The aim here is to find the thickness of a film with (111) faces at which K2S (antifluorite) has an ionisation energy of 3.468 eV, give or take 0.001 eV. Each run uses LDA in Quantum ESPRESSO. The geometries come from an earlier relaxation with r2SCAN. Runs can be done only at 4.2, 8.5, 12.7 and 17 Å, and at no other settings.

Run one is at 17 Å and comes out at 3.470 eV.

Run one used an extreme setting, and its value was too high. That leaves settings on one side only, and 8.5 Å comes next, giving 3.465 eV.

The target lies between the results at 8.5 Å and 17 Å, so the next run is at 12.7 Å, between the two. It gives 3.468 eV.

This is close enough to 3.468 eV, and the search ends.